For AlBPN (P3m1), the share of Al replaced by Ga is sought that yields a lattice parameter c of 5.388 Å, with a tolerance of 0.010 Å. Answers are obtained from MACE-MPA-0 calculations carried out with MACE 0.3.16. In the present work, only the settings 0, 33.3, 66.7 and 100 % were accessible to calculation.

We begin at 0 %, which gives 5.322 Å. A result that is too low at the outermost setting leaves only one direction open. The subsequent run therefore used 33.3 %, for which the value was 5.367 Å. The change was in the correct direction yet insufficient. Continuing to 100 % yields 5.464 Å. The target lies between the results at 33.3 % and 100 %, so the next run is made at 66.7 %, between them. It gives 5.415 Å. Results for the neighbouring settings 33.3 % and 66.7 % lie on either side of the target of 5.388 Å, and neither is within the tolerance. The best available setting is thus 33.3 %, which gives 5.367 Å. Interpolating linearly between the two results yields an estimate of about 48 %.